**Finding a target surface energy among films with (11-20) faces that contain ruthenium**

Which of 12 films with (11-20) faces that contain ruthenium has a surface energy of 3.1 J/m², within 0.1 J/m²? We calculate the surface energy for one candidate at a time, with MACE-MPA-0 in MACE.

Earlier calculations give the mean nearest-neighbour distance of each candidate. The table below lists them.

\begin{tabular}{lrrr}
\hline
candidate & crystal structure & film & mean nearest-neighbour distance (Å) \\
\hline
NiRuSi4(11-20) & R-3m & 7.7 Å & 2.344 \\
CoNiRu(11-20) & P3m1 & 6.4 Å & 2.442 \\
RhRu(11-20) & R-3m & 4.0 Å & 2.575 \\
RuBiO3(11-20) & R3c & 8.7 Å & 2.069 \\
PdRuSi4(11-20) & R-3m & 6.1 Å & 2.434 \\
NiRu2(11-20) & P-3m1 & 6.6 Å & 2.519 \\
TaRu(11-20) & R-3m & 5.8 Å & 2.598 \\
Al4CuRu(11-20) & R-3m & 8.2 Å & 2.482 \\
ZrRuN2(11-20) & R-3m & 4.9 Å & 2.114 \\
BaRu2O6(11-20) & P-31m & 5.3 Å & 1.926 \\
NiRu(11-20) & R-3m & 3.9 Å & 2.457 \\
IrRu(11-20) & WC type & 8.1 Å & 2.627 \\
\hline
\end{tabular}

For films with (11-20) faces that contain ruthenium, earlier results link mean nearest-neighbour distance and surface energy. Where the mean nearest-neighbour distance is larger, the surface energy is mostly higher too. This helps us pick candidates.

First we calculate Al4CuRu(11-20). Its surface energy is 1.1 J/m². This lies below the target. So we move to a larger mean nearest-neighbour distance. IrRu(11-20) has 2.627 Å and gives 3.1 J/m². It is within the tolerance, so the search ends with this crystal.